Among 14 crystals that contain hafnium, one was sought whose formation energy came to -0.73 eV/atom, to within 0.10 eV/atom. The candidates were calculated one by one with PBEsol, using SIESTA. Earlier calculations had already given the mean nearest-neighbour distance for every candidate. These values are collected below.

| candidate | mean nearest-neighbour distance (Å) |
|---|---|
| ZrHf3CN3 (I4mm) | 2.26 |
| HfTiO4 (R-3m) | 2.09 |
| Hf2GeSnO8 (Cmm2) | 1.99 |
| ZrHf5C6 (C2/m) | 2.31 |
| ZrHfH4 (C2/m) | 2.03 |
| ZrHfC2 (P4/mmm) | 2.32 |
| HfTiSi (P4/nmm) | 2.67 |
| HfNbO4 (I-4m2) | 2.04 |
| Zr3HfTi2N6 (Amm2) | 2.17 |
| Hf3Ti2Si3 (P6_3/mcm) | 2.66 |
| HfSiO4 (I4_1/amd) | 1.71 |
| HfNb3N4 (Pm-3m) | 2.21 |
| ScZr3HfAlN2 (P3m1) | 2.46 |
| HfGe3O8 (C2/m) | 1.93 |

In choosing among the candidates, use was made of earlier results for crystals that contain hafnium: those with a larger mean nearest-neighbour distance had mostly shown a higher formation energy.

1. For Zr3HfTi2N6, the first candidate, the formation energy was -2.16 eV/atom.
2. The result fell short of the target, and a candidate with a larger mean nearest-neighbour distance was chosen, Hf3Ti2Si3 at 2.66 Å. This gave -0.91 eV/atom.
3. Since the result was too low, the search moved to HfTiSi, a crystal with a larger mean nearest-neighbour distance of 2.67 Å. Its value was -0.81 eV/atom.

This result met the target of -0.73 eV/atom within the tolerance, so the crystal sought had been identified after three runs.